**Finding the pressure that gives Al4AuPd (R-3m) a chosen lattice parameter a**

The lattice parameter a of Al4AuPd (R-3m) depends on the pressure. We look for the pressure that gives 4.123 Å, within 0.005 Å. For this we run PBE calculations in VASP 6.6.1. Settings in between cannot be run. The allowed settings are 0, 2.5, 5, 7.5 and 10 GPa.

A first run at 0 GPa gives 4.236 Å. The last result was too high. The next step follows from the fact that pressure usually shortens the lattice parameters. We therefore try 2.5 GPa. The run gives 4.205 Å. A straight line through the last two runs reaches the target at about 9.1 GPa. The nearest available setting is 10 GPa. It gives 4.126 Å. The tolerance is met. The search took three runs in total.